The task was to set the biaxial strain in the (11-20) plane so that B2SbAs (R3m) had a density of 5.3 g/cm³, within 0.1 g/cm³. Calculations with PBEsol in VASP 6.6.1 answered it. The available settings were 0, +1.5, +3 and +4.5 %. No others could be used.

First we tried 0 %. That gave 5.7 g/cm³.

Stretching a crystal usually lowers its density. The value so far was too high, so this fixed the side to search. We ran +1.5 % and obtained 5.6 g/cm³.

That moved toward the target, but too little. We went further, to +4.5 %. It gave 5.3 g/cm³.

This was within the tolerance. The search stopped.

All runs described above are collected here, in the order in which they were done.

\begin{tabular}{lr}
\hline
strain (\%) & density (g/cm³) \\
\hline
0 & 5.7 \\
1.5 & 5.6 \\
4.5 & 5.3 \\
\hline
\end{tabular}